This search goes through 16 crystals with the half-Heusler structure, calculating the elastic constant C44 of each in turn with r2SCAN in the unnamed plane-wave code, until one reaches 15.36 GPa within 3.00 GPa.

From earlier calculations, each candidate has a known formation energy:

| candidate | formation energy (eV/atom) |
|---|---|
| CuAgSn | 0.0878 |
| YNiBi | -0.7666 |
| TiPtGe | -0.9797 |
| AlGaAu | -0.3526 |
| CuAgPt | 0.2220 |
| TiNiGe | -0.7546 |
| VRuSi | -0.3052 |
| InCuAg | 0.0942 |
| DyPtBi | -0.9770 |
| ZnGaAu | -0.2117 |
| LuAuSn | -0.8936 |
| ScAuSn | -0.8662 |
| ScPdSb | -1.1546 |
| NiRuSi | 0.0438 |
| NbNiSi | -0.4186 |
| HfPtSi | -1.1099 |

The choice is guided by earlier results for crystals with the half-Heusler structure: where the formation energy is higher, the elastic constant C44 is mostly lower. With ScAuSn as the starting point, the result is 62.25 GPa. Since the result exceeds the target, ZnGaAu follows, with a higher formation energy of -0.2117 eV/atom, and yields 16.11 GPa. This is the crystal that was looked for. It meets 15.36 GPa, and the search needed two runs.